For SnO2 (rutile), the aim is to find the share of O replaced by As at which the gap between filled and empty levels becomes 1.726 eV, within 0.090 eV. This was done with r2SCAN, using the unnamed plane-wave code. I should say that runs are possible at 0, 3.12, 6.25 and 12.5 % and at nothing in between.

I started at 3.12 %, which gave 0.440 eV. That is too low, and from one run alone it isn't clear which way to go, so the second run was at 12.5 %. It gave 0.000 eV.

That step went the wrong way, so the next run was at 0 %, on the other side. It gave 1.768 eV. This result is close enough to 1.726 eV, so no further runs are needed. The search took three runs in total.